Finding a crystal with a wanted formation energy among crystals of space group F-43m

Using MACE-MPA-0 in MACE, I calculated the formation energy for one candidate at a time, to find which of 11 crystals of space group F-43m reaches -0.732 eV/atom within 0.080 eV/atom. From earlier calculations, the mean nearest-neighbour distance of every candidate is already known. The values are as follows.

| candidate | mean nearest-neighbour distance (Å) |
|---|---|
| TaNb5 | 2.87 |
| SrTiSnPbSe6 | 2.76 |
| CuAgPtSn | 2.80 |
| GaAlN2 | 1.92 |
| CoAuPtSn | 2.79 |
| GaMo4S8 | 2.34 |
| BaHfAl4 | 2.95 |
| CsRbAgSbCl6 | 2.92 |
| KLaSnBiO6 | 2.25 |
| TaPd5 | 2.73 |
| BaNaCeBiO6 | 2.33 |

Among crystals of space group F-43m, a larger mean nearest-neighbour distance has mostly gone together with a higher formation energy in earlier results, and this guided the search.

For TaNb5, the first candidate, the result was 0.197 eV/atom.

This value is too high. A smaller mean nearest-neighbour distance was called for, so I chose GaMo4S8, at 2.34 Å, which gave -0.783 eV/atom.

The search can stop here, as this crystal matches the target value, -0.732 eV/atom.